## Screening crystals that contain gallium for a target effective electron mass

One by one, 8 crystals that contain gallium can be calculated with PBEsol+D3(BJ) in SIESTA 5.4.2. The question is which of them has an effective electron mass of 0.174 mₑ, within 0.010 mₑ. All geometries had first been relaxed with PBE, a different method from the one used here. Earlier calculations give the minimum direct gap of each candidate, as listed below.

| candidate | minimum direct gap (eV) |
|---|---|
| Al3GaInAs5 (R3m) | 0.3 |
| Al2Ga2AsP3 (Fmm2) | 1.6 |
| AlGaIn2O6 (P-6m2) | 1.8 |
| AlGa2In3P6 (Cm) | 0.8 |
| Zn2Al3GaO8 (Cm) | 2.2 |
| AlGa2In3N6 (Cm) | 0.6 |
| Al3GaIn2N6 (P3m1) | 1.1 |
| CsGaBrF2 (Imm2) | 3.2 |

A pattern from earlier results for crystals that contain gallium helps here: those whose minimum direct gap is larger mostly have an effective electron mass that is larger.

First up is Zn2Al3GaO8, which gives 0.286 mₑ. The value is above the target, so the next choice is AlGaIn2O6, with a smaller minimum direct gap of 1.8 eV, and it gives 0.212 mₑ. A linear estimate from the last two results points to a minimum direct gap near 1.6 eV. The closest remaining candidate is Al2Ga2AsP3, with 1.6 eV, and its result is 0.339 mₑ. Contrary to the rule of thumb, Al2Ga2AsP3 lands further from the target, a sign that minimum direct gap alone does not decide the outcome. We go on. Since the result is too high, the search turns to Al3GaIn2N6, whose minimum direct gap is smaller at 1.1 eV. Its result is 0.169 mₑ. The value lies within the tolerance, which makes this crystal the answer to the search.